This section determines the strain along [0001] under uniaxial stress that brings the band gap of LaAlO3 (R-3c) to 3.951 eV within 0.005 eV. The calculations use PBEsol in VASP. Our calculations admit no settings other than 0, +1, +2 and +3 %.

The first run, at +3 %, gives 3.841 eV. With the first run at the outermost setting and its value too low, all remaining settings lie on a single side. The calculation therefore continues with +2 %, which yields 3.881 eV.

A linear estimate from the last two runs places the target near +0.2 %. We run at 0 %, the closest available setting, and obtain 3.948 eV. The value falls within the tolerance, which concludes the search.